**Which of the crystals of four elements has the minimum direct gap I was after**

Here the goal is a minimum direct gap of 2.1 eV, to within 0.1 eV, among 12 crystals of four elements. I did the calculations one by one with r2SCAN in the unnamed plane-wave code.

The table below gives the known mean atomic mass of each candidate.

| candidate | mean atomic mass (u) |
|---|---|
| Ga2InAsP2 (Imm2) | 65 |
| LiMg2GaS4 (I-42m) | 32 |
| WMo2TeO12 (P4) | 43 |
| ZnAl4As4Se (R3m) | 55 |
| SiGe2SnO8 (Pmmm) | 35 |
| Ga3CuAs2Se2 (P-4m2) | 73 |
| KScTi2O6 (Amm2) | 28 |
| Cs2BiSbTe4 (C2/m) | 138 |
| Y2ScInN4 (I-4m2) | 49 |
| SrTi2PbO6 (I-42m) | 49 |
| Mg2Zn3CdO6 (R3) | 38 |
| La2AlInO6 (R-3) | 52 |

Among crystals of four elements, a higher mean atomic mass has mostly gone with a smaller minimum direct gap in earlier results. I relied on that when picking candidates.

1. The first run, on SrTi2PbO6, gives 2.4 eV.
2. Since the value is too high, the next choice is ZnAl4As4Se, whose mean atomic mass is higher at 55 u. The result is 2.1 eV.

So this crystal is the answer, after two runs.